# Effect of pressure on the mean nearest-neighbour distance of NiSi (Pmmn)

The aim is to find the pressure at which the mean nearest-neighbour distance of NiSi (Pmmn) reaches 2.310 Å, within 0.001 Å. This is determined by calculations with PBEsol in SIESTA. The setting can take only the values 0, 4, 8 and 12 GPa, and no others are available for calculation.

The initial run is made at 0 GPa and gives 2.340 Å. At this stage the result was too high. It is known that pressure usually brings the atoms closer together. Accordingly, the search moved to 4 GPa, where the calculated value was 2.328 Å.

The direction was correct, though the step was too small. At 12 GPa, further along, the result is 2.310 Å. As this is within the tolerance of the target value, no further runs were made. The search required three runs.